The target is a lattice parameter a of 12.23 Å for HfSn2S6 (C2/m), within 0.04 Å. The corresponding pressure is located by a sequence of PET-OMat-S+D3(BJ) calculations in UPET 0.3.1. Within the present scheme, calculations are possible exclusively at 0, 1.5, 3, 4.5 and 6 GPa.

The search begins at 4.5 GPa, where the value is 12.40 Å.

The current value is too high. It is known that pressure usually shortens the lattice parameters. The search therefore moves to 6 GPa, which yields 12.26 Å. This value meets the target of 12.23 Å within the tolerance, and no further run is needed.